## Target mean nearest-neighbour distance for W2Mo2Te7Se (P3m1), varying the biaxial strain in the (0001) plane

Goal: find the biaxial strain in the (0001) plane at which the mean nearest-neighbour distance of W2Mo2Te7Se (P3m1) reaches 2.7015 Å, within 0.0010 Å. Calculations with rev-vdW-DF2 in Quantum ESPRESSO 7.5 answer this. Runs are possible only at -2, -1, 0, +1 and +2 %.

Starting at 0 %: 2.7099 Å. Next run: −2 %, chosen because the value is too high and stretching a crystal usually moves its atoms apart. It gives 2.6986 Å.

The target lies between the results at −2 % and 0 %, so the next run is at −1 %, between them. It gives 2.7041 Å. No setting meets the target of 2.7015 Å. The results of −2 % and −1 %, neighbouring settings, lie on either side of it, but neither is within the tolerance. Closest is −1 %, with 2.7041 Å. A straight line between the two results reaches 2.7015 Å at about −1.5 %.